We want to find the strain along [100] under uniaxial stress at which the volume per atom of Ta2Nb2AsP3 (Pmm2) reaches 16.169 Å³, within 0.010 Å³. We answer this with calculations using r2SCAN in VASP. The runs are limited to -2.4, -1.2, 0, +1.2 and +2.4 %.

We begin with a run at 0 %. It gives 16.239 Å³. The value so far is too high. We know that stretching a crystal usually gives it more volume. So the next run used −2.4 %. It gave 16.089 Å³. Fitting a straight line to the last two runs, we expect the target at about −1.1 %. We run at −1.2 %, as close as we can get. The result is 16.164 Å³. That is close enough to the target of 16.169 Å³. The search stops here.